Biaxial strain in its plane as a control on the film height of ReMo3S8 (single layer)

We ask at which biaxial strain in its plane the film height of ReMo3S8 (single layer) reaches 3.10 Å, within 0.01 Å, and answer this with PBE calculations in CP2K. No settings other than -1, 0, +1 and +2 % were considered in the runs.

The search opens with a run at 0 %, which gives 3.13 Å. As the result is too high and the direction of change is not yet known, a second calculation at +1 % follows, giving 3.10 Å. The value falls within the tolerance, and the search stops here, having used two runs.